Screening crystals that contain silicon for a desired band gap

Calculations with LDA in Quantum ESPRESSO 7.5 are used to find, among 9 crystals that contain silicon, a crystal with a band gap of 5.377 eV, within 0.200 eV. The candidates are treated one at a time. Structural relaxation had been carried out beforehand with PBEsol, and the resulting structures were used without further change.

Each candidate is listed below together with its mean atomic mass, which is already known.

| candidate | structure | mean atomic mass (u) |
|---|---|---|
| CoRu2Si6 | Immm | 48 |
| SiGeO4 | P6_3mc | 27 |
| HfSi2O6 | C222 | 37 |
| HfSi2Ge2SnN8 | P1 | 44 |
| NiPdSi | Amm2 | 64 |
| Hf2SiGeO8 | P3m1 | 49 |
| SiO2 | P6_222 | 20 |
| TiVSi | half-Heusler | 42 |
| Si3Ge4Sn2C | R3m | 62 |

For crystals that contain silicon, previous results suggest that the mean atomic mass and the band gap tend to move in opposite directions: those with a higher mean atomic mass mostly have a smaller band gap. This serves as a guide in the present search.

The first candidate is TiVSi, with a band gap of 0.000 eV. Since the result falls short of the target, the next candidate is chosen with a lower mean atomic mass. This is SiO2, with a mean atomic mass of 20 u, and its calculation yields 5.318 eV. As this value is within the tolerance of the target, the search is concluded, and this crystal is the one sought.